**Biaxial strain in the (001) plane as a handle on the density of Ta2Nb3C2N3 (Amm2)**

Here's a search for the biaxial strain in the (001) plane at which Ta2Nb3C2N3 (Amm2) has a density of 11.02 g/cm³ (tolerance 0.03 g/cm³). All runs are LDA, done in SIESTA 5.4.2. Only -1, 0, +1 and +2 % are available as settings for the runs, so intermediate values can't be checked directly.

The first run, at 0 %, gives 10.93 g/cm³.

As the value is too low and stretching a crystal usually lowers its density, the search shifts to −1 %. That run gave 11.08 g/cm³. No setting hits the target here. −1 % and 0 % are neighbours, and 11.02 g/cm³ lies between their results, but neither lands within the tolerance. The closest is −1 %, with 11.08 g/cm³. A straight line between the two results reaches 11.02 g/cm³ at about −0.6 %.